Problem: find the biaxial strain in the (100) plane at which the density of TaFePb2O6 (P4/mmm) reaches 9.183 g/cm³ within 0.030 g/cm³. The density is calculated with PBE in VASP 6.6.1. The set of permitted settings is restricted to -2, -1, 0, +1 and +2 %.

The search begins at -2 %, where the value obtained is 9.717 g/cm³. Present result: too high. Relevant relation: stretching a crystal usually lowers its density. Next setting: 0 %. Result at 0 %: 9.462 g/cm³. From the last two runs a linear estimate gives about +2.2 %, so the next run is at +2 %, the nearest setting to it. It returns 9.204 g/cm³. With this result the target of 9.183 g/cm³ is reached within the tolerance, and the search stops.